The effective electron mass of CuH (wurtzite) should come to 0.457 mₑ, within 0.010 mₑ. The biaxial strain in the (0001) plane that achieves this is sought with LDA in VASP. At -1.2, 0, +1.2 and +2.4 % a run is possible, and at no other setting.

Starting at 0 % yields 0.436 mₑ. Too low so far. With a single point the direction is unknown, so +1.2 % is tried next, giving 0.156 mₑ. The last step went the wrong way. Next comes -1.2 %, on the other side. It gives 0.461 mₑ. This lies within the tolerance. Done in three runs.

Listed here in chronological order are all the runs just described.

| strain (%) | electron mass (mₑ) |
|---|---|
| 0 | 0.436 |
| 1.2 | 0.156 |
| -1.2 | 0.461 |